We sought the share of Sn replaced by Ge at which the band gap of MgSn3O4 (single layer) reaches 2.31 eV to within 0.03 eV, using PBEsol calculations in GPAW 26.7.0. Runs are available at 0, 33.3, 66.7 and 100 % and at no other settings.

The search started at 100 %, where the value obtained was 2.04 eV. The result at the limiting setting was too low, which left a single direction open for the search. The value obtained with 33.3 % was 2.51 eV. A linear estimate based on the last two runs places the target near 62 %. We therefore calculated at 66.7 %, the closest available setting, and obtained 2.30 eV. With this value inside the tolerance, the search was concluded.